We look for the strain along [001] under uniaxial stress at which PbTe (rock salt) has a transverse strain of 0.063 % (to within 0.010 %), using r2SCAN in VASP. Runs can be performed at -2.4, -1.2, +1.2 and +2.4 %, but not at any intermediate setting.

Starting at −2.4 %, we obtain 0.129 %.

Because a crystal that is stretched in one direction usually shrinks across it, a value that is too high points toward −1.2 %. That run gives 0.062 %. The result falls within the tolerance, and no further runs are needed.